Search over pressure for a chosen lattice parameter b of Y2TaN3O (Immm)

The question is which pressure brings the lattice parameter b of Y2TaN3O (Immm) to 3.9144 Å, within 0.0040 Å. Each run uses r2SCAN+D3(BJ) in the unnamed plane-wave code. Available settings for runs: 0, 5, 10 and 15 GPa, and none in between.

Run one: 0 GPa, with 3.9724 Å. It is known that pressure usually shortens the lattice parameters. With the current value too high, the next setting is 5 GPa, giving 3.9413 Å. A linear estimate from the last two runs puts the target near 9.3 GPa. The closest setting, 10 GPa, yields 3.9132 Å. That meets the target of 3.9144 Å within tolerance. The search stops here, after three runs.